The question is at which biaxial strain in the (0001) plane the volume per atom of In6SbAs2P3 (P31m) reaches 27.65 Å³, within 0.08 Å³. It is answered by calculations with PET-MAD-S 1.6 in UPET. At settings other than -2, -1, 0, +1 and +2 %, no runs could be done.

At 0 %, the first calculation yields 28.02 Å³. It is known that stretching a crystal usually gives it more volume. With the current value too high, the search therefore moves to -1 %, where the result is 27.62 Å³. With 27.62 Å³ at -1 %, the target of 27.65 Å³ is met.